Selection of crystals that contain sulfur by maximum zone-centre phonon frequency without LO shift

The question considered here is which of 11 crystals that contain sulfur has a maximum zone-centre phonon frequency without LO shift of 233.15 cm⁻¹, within 10.00 cm⁻¹. The maximum zone-centre phonon frequency without LO shift is calculated for one candidate at a time with PET-OMAD-S in UPET 0.3.1.

Previous calculations have established the mean nearest-neighbour distance of all candidates. The values are collected in the table that follows.

| candidate | mean nearest-neighbour distance (Å) |
|---|---|
| TiZnCu2S4 (I-42m) | 2.27 |
| WMoS6 (Cmmm) | 2.32 |
| GaTlS2 (I4/mcm) | 2.50 |
| CdSO4 (Pmn2_1) | 1.61 |
| Zn3CdS4 (Cm) | 2.34 |
| HfTiS4 (Pc) | 2.44 |
| MgPb2S3 (P-3m1) | 2.79 |
| BaSrZr2S6 (P-6m2) | 2.70 |
| Ba2SnS3 (P-3m1) | 3.06 |
| Pb3Te2S (P-3m1) | 3.10 |
| Al3CuTe2S3 (P-62m) | 2.31 |

The selection is guided by a trend found earlier for crystals that contain sulfur: those with a larger mean nearest-neighbour distance tend to have a lower maximum zone-centre phonon frequency without LO shift. Starting with HfTiS4, one obtains a maximum zone-centre phonon frequency without LO shift of 397.60 cm⁻¹. As the result exceeds the target, the next candidate should have a larger mean nearest-neighbour distance. BaSrZr2S6, with 2.70 Å, gives 371.44 cm⁻¹. Being too high, this result points to a crystal with a larger mean nearest-neighbour distance. The choice falls on Ba2SnS3 (3.06 Å), which yields 235.04 cm⁻¹. Its value lies within the tolerance, and this crystal is accordingly the one that was sought. The search required three runs.